**Finding the biaxial strain in the (110) plane that gives NaI (rock salt) the wanted minimum direct gap**

Problem: at which biaxial strain in the (110) plane does the minimum direct gap of NaI (rock salt) reach 4.456 eV, to within 0.010 eV? We answer this with HSE06@PBE calculations in GPAW. Keep in mind that the geometries come from a PBEsol relaxation carried out beforehand. Keep in mind that calculations are available only at 0, +0.8, +1.6 and +2.4 %, so the answer has to be one of these settings.

The first run, at 0 %, gives 4.653 eV. Result of the first run, at an extreme setting: too high. Settings on one side are therefore excluded, and +1.6 % is run next. It gives 4.524 eV.

The linear estimate through the last two runs is about +2.44 %. At +2.4 %, the nearest setting available, the result is 4.457 eV. This meets the target of 4.456 eV within the tolerance, so no further runs are needed.